Which biaxial strain in the (0001) plane brings LaLuY2O6 (P3m1) to the target band gap?

This part looks for the biaxial strain in the (0001) plane that gives LaLuY2O6 (P3m1) a band gap of 3.794 eV, within 0.005 eV. All runs use PW91 in SIESTA. For the structures, we relied on a prior relaxation with PBE. Calculations are only available at the following settings: -2.25, -1.5, -0.75 and 0 %.

The first run, at 0 %, gives 3.851 eV. A first run at the outermost setting gave a value that was too high. The only way to go from there is toward the other end, so we tried −1.5 % next and got 3.792 eV. This is close enough to the target of 3.794 eV, and the search ends after two runs. If we interpolate between the runs, the value of exactly 3.794 eV lies at about −1.449 %.